Biaxial strain in the (0001) plane needed for a given maximum zone-centre phonon frequency without LO shift of GaAs (wurtzite)

Which biaxial strain in the (0001) plane gives GaAs (wurtzite) a maximum zone-centre phonon frequency without LO shift of 362 cm⁻¹, within 1 cm⁻¹? Runs with Tersoff in LAMMPS 22 Jul 2025 are used to find it. Runs are available only at -2.4, -1.2, 0 and +1.2 %.

The search starts at 0 %. The result is 349 cm⁻¹. This is too low. One run does not show which way to go, so a second run is made at -1.2 %. It gives 356 cm⁻¹. A straight line through the last two runs reaches the target at about -2.2 %. The nearest available setting is -2.4 %. It gives 363 cm⁻¹. The search finished after three runs. The last result is within the tolerance.